Minimum direct gap of GaInSeS (P-3m1) against biaxial strain in the (0001) plane, aiming for a target value

The question is at what biaxial strain in the (0001) plane the minimum direct gap of GaInSeS (P-3m1) reaches 0.576 eV, to within 0.030 eV. It is answered by calculations with r2SCAN in GPAW. The crystal structures had been relaxed beforehand with PBE+D3(BJ). For reference, the available settings are 0, +1.2, +2.4 and +3.6 %, and no others.

The first run, at 0 %, gives 1.032 eV.

Value too high on the first run, at the limit of the range. With only one side left to try, +2.4 % is the obvious next step. It returns 0.596 eV. That is near enough to 0.576 eV. Search finished after two runs.